Among 10 crystals that contain tin, we look for a bulk modulus of 178.57 GPa, within 2.00 GPa, and run WC in SIESTA on one candidate at a time. Each candidate already has a calculated volume per atom, shown in the table.

```
candidate   structure  volume per atom (Å³)
SnO2           rutile                 12.58
PtSn2        fluorite                 22.91
Sr3SnO          Pm-3m                 26.38
LaSnPb2        P4/mmm                 28.75
SnO         rock salt                 16.18
Ag3Sn      Cu3Au type                 18.48
AuSn        NiAs type                 23.01
ZnSnS2           R-3m                 19.80
MgSnAs2         I-42d                 28.14
MgSn3Se4        Pm-3m                 25.80
```

The choice follows a trend in earlier results for crystals that contain tin: a larger volume per atom usually comes with a lower bulk modulus.

We begin with Ag3Sn, which gives 101.83 GPa.

The result falls short of the target. We therefore pick SnO2, whose volume per atom is smaller at 12.58 Å³, and obtain 178.09 GPa.

With this result the search finds its crystal and stops after two runs.